This search goes through 13 crystals that contain platinum to find one with a longitudinal speed of sound of 4.747 km/s within 0.050 km/s. Candidates are calculated one by one using r2SCAN in the unnamed plane-wave code. Before starting, here is the mean atomic mass of every candidate, taken as known.

<table>
<tr><th>candidate</th><th>structure</th><th>mean atomic mass (u)</th></tr>
<tr><td>PtSi2</td><td>Pnnm</td><td>83.75</td></tr>
<tr><td>FeCoNi4Pt3</td><td>Cm</td><td>103.87</td></tr>
<tr><td>VPdPt</td><td>Pmmm</td><td>117.48</td></tr>
<tr><td>VPt2</td><td>Immm</td><td>147.03</td></tr>
<tr><td>CrPdPt3</td><td>Cm</td><td>148.73</td></tr>
<tr><td>AlCu2Pt</td><td>I-4m2</td><td>87.29</td></tr>
<tr><td>LiPt8</td><td>I4/mmm</td><td>174.18</td></tr>
<tr><td>PdPtGe</td><td>I-4m2</td><td>124.71</td></tr>
<tr><td>PtSe2</td><td>Pa-3</td><td>117.67</td></tr>
<tr><td>PtGe2</td><td>Pnnm</td><td>113.45</td></tr>
<tr><td>Al6Cu3PtRu2</td><td>P4/mmm</td><td>62.48</td></tr>
<tr><td>Cs2PtI2Cl2</td><td>Cmmm</td><td>112.23</td></tr>
<tr><td>TaAg2Pt2</td><td>Cm</td><td>157.37</td></tr>
</table>

The choice is guided by what earlier results show for crystals that contain platinum: where the mean atomic mass is higher, the longitudinal speed of sound is mostly lower.

1. The search begins with TaAg2Pt2. Its longitudinal speed of sound is 4.214 km/s.
2. We are below the target. The next crystal, VPt2, has a lower mean atomic mass (147.03 u) and gives 5.055 km/s.
3. From a straight line through the last two results, the target should sit at a mean atomic mass of about 150.82 u. CrPdPt3, with 148.73 u, is the nearest remaining candidate and gives 4.305 km/s.

After three runs, the search ends without a match. Going by the results so far and the rule we used to choose candidates, the crystal we want should have a mean atomic mass between 147.03 u and 148.73 u, but none of the untried candidates falls in that range. The closest result was the one for VPt2, at 5.055 km/s.